Which pressure brings CoNi2RuSi8 (R-3m) to the wanted lattice parameter c

You wanted to know at which pressure CoNi2RuSi8 (R-3m) has a lattice parameter c of 37.69 Å, to within 0.03 Å. I ran HISS in the unnamed code at several settings to find out. For the setting itself, the options are limited to 0, 3, 6, 9 and 12 GPa.

The run at 12 GPa came first, with 37.16 Å. With the current value too low, and given that pressure usually shortens the lattice parameters, the sensible next step was 9 GPa. It produced 37.30 Å. Drawing a straight line through the last two results puts the target near 0.6 GPa, so I went to the closest setting, 0 GPa, and got 37.76 Å. The results at 0 GPa and 9 GPa bracket the target, so 6 GPa came next. That gave 37.44 Å. With the target between the values at 0 GPa and 6 GPa, the next setting was 3 GPa, which gave 37.59 Å. Neither of the adjacent settings 0 GPa and 3 GPa gets within the tolerance, although 37.69 Å lies between what they give. The best of them is 0 GPa, with 37.76 Å. By linear interpolation the target would be reached at about 1.2 GPa, which is not one of the available settings.